The question is which share of S replaced by Te gives SrS (rock salt) a Young's modulus of 86 GPa, with a tolerance of 2 GPa. Runs with PBEsol in Quantum ESPRESSO settle it. Our calculations admit no settings other than 0, 25, 50, 75 and 100 %.

The first run, at 25 %, gives 74 GPa. We are below the target but cannot yet tell which way to move, so we calculate at 50 % as well. This gives 66 GPa. The step takes us further from the target, so we reverse direction and calculate at 0 %. This gives 85 GPa. The result is close enough to the target of 86 GPa, so no further run is needed.